Target isotopically pure lattice thermal conductivity at 300 K search in crystals with the wurtzite structure

Which of 8 crystals with the wurtzite structure has an isotopically pure lattice thermal conductivity at 300 K of 320.46 W/(m K), within 10.00 W/(m K)? The isotopically pure lattice thermal conductivity at 300 K is calculated with r2SCAN in the unnamed code, one candidate at a time. Each candidate's Debye temperature, known from earlier calculations, is shown in the table.

```
candidate  elastic Debye temperature (K)
AlN                                  963
InN                                  383
GaN                                  636
GaAs                                 348
CdS                                  216
CdSe                                 180
AlP                                  559
ZnS                                  360
```

Guiding the choice is a trend from earlier results for crystals with the wurtzite structure: those with a higher Debye temperature mostly have a higher isotopically pure lattice thermal conductivity at 300 K. For InN, the first candidate, the isotopically pure lattice thermal conductivity at 300 K is 132.46 W/(m K). Too low. Turning to a higher Debye temperature, the next candidate is GaN (636 K), which gives 317.61 W/(m K). That matches the target of 320.46 W/(m K), so this is the crystal the search was looking for. Total: two runs.